Finding the share of Ir replaced by Co that gives Ir (fcc) the wanted shear modulus

We looked for the share of Ir replaced by Co at which the shear modulus of Ir (fcc) comes to 204.0 GPa, give or take 5.0 GPa. All runs were done with PBEsol in GPAW 26.7.0. Keep in mind that results exist only at 0, 25, 50, 75 and 100 %.

Starting at 75 %, we get 152.7 GPa. That is too low, and one run doesn't show which way to go, so a second run follows at 50 %. It gives 190.9 GPa. Right direction, too small a step. A run further along, at 25 %, comes out at 214.9 GPa. Neither 25 % nor 50 % gives a result within the tolerance, although the target of 204.0 GPa lies between them and no setting sits in between. The best available is 25 %, which gives 214.9 GPa. Drawing a straight line between the two results, the target would be reached at roughly 36 %.